## The biaxial strain in the (001) plane at which HfSi3O8 (P2) reaches a set in-plane stress

At which biaxial strain in the (001) plane does the in-plane stress of HfSi3O8 (P2) come to -4.09 GPa, within 0.80 GPa? The search answers this with PET-OMat-S calculations in UPET 0.3.1. Calculations are available only at -1.5, -0.75, +0.75 and +1.5 %.

The first run is at +1.5 %. It gives 7.03 GPa.

A result that is too high calls for a change of setting. The change is chosen because more stretching needs more tensile stress. +0.75 % is taken next. It yields 3.62 GPa.

The last two runs define a straight line. It meets the target at about -0.95 %. The next run is at -0.75 %, the nearest available setting, and gives -3.98 GPa.

This value is close enough to the target. The search is complete.